This section seeks, among 12 crystals that contain silicon, a crystal whose band gap equals 1.573 eV to within 0.300 eV, with each candidate calculated in turn using HSE06 as implemented in VASP.

The search can draw on the mean atomic mass, known for every candidate and set out in the table below.

| candidate | structure | mean atomic mass (u) |
|---|---|---|
| CdCuAgSiTe4 | I-4 | 102.79 |
| ZnSiSbAs | Pc | 72.54 |
| BeAg2SiS4 | I-4 | 47.63 |
| TiPdSi | Pnma | 60.79 |
| SiO2 | P1 | 20.03 |
| CdCu2SiTe4 | Aem2 | 97.25 |
| CdAg2SiSe2S2 | C2 | 72.29 |
| Pd2Si | antifluorite | 80.31 |
| ZnSiN2 | Pna2_1 | 30.37 |
| SiGe | P6_3mc | 50.36 |
| PtIrSi | half-Heusler | 138.46 |
| SiO2 | I4_1/amd | 20.03 |

Previous results for crystals that contain silicon suggest an opposing trend: where the mean atomic mass is higher, the band gap is mostly smaller, and the search draws on this. For the first candidate, CdCu2SiTe4, the result is 1.227 eV. This falls short of the target, and the search therefore turns to a crystal with a lower mean atomic mass, namely ZnSiSbAs (72.54 u). Its result is 1.340 eV. This is accordingly the crystal that the search set out to find.